## A target effective electron mass in crystals of four elements

Here's the question. We have 10 crystals of four elements. Which one has an effective electron mass of 2.1 mₑ, within 0.1 mₑ? We calculate the effective electron mass with PBEsol in the unnamed code, one candidate at a time.

The table below shows the band gap for each candidate. We have these from earlier calculations.

```
candidate           band gap (eV)
MgCd3Se2S2 (Cmm2)           1.177
HfGeSn2O8 (Pm)              1.664
Mg6TeSeS4 (P3m1)            1.159
LuScNb2O8 (I-4m2)           3.587
ScInSi2O7 (C2)              3.610
LuScSi2O7 (C2)              4.739
AlInBN3 (P3m1)              1.048
ScAl2GaO6 (P-3m1)           3.388
Y2Au2SO3 (Pm)               1.975
Al2CuAsTe2 (I-4m2)          0.826
```

For crystals of four elements, a larger band gap mostly goes with a larger effective electron mass. That is what earlier results show. So it guides our choice.

First candidate: AlInBN3. Result: 0.3 mₑ. Below target. Next is LuScSi2O7, whose band gap is larger, at 4.739 eV. We get 2.0 mₑ. Good. This is the crystal we wanted.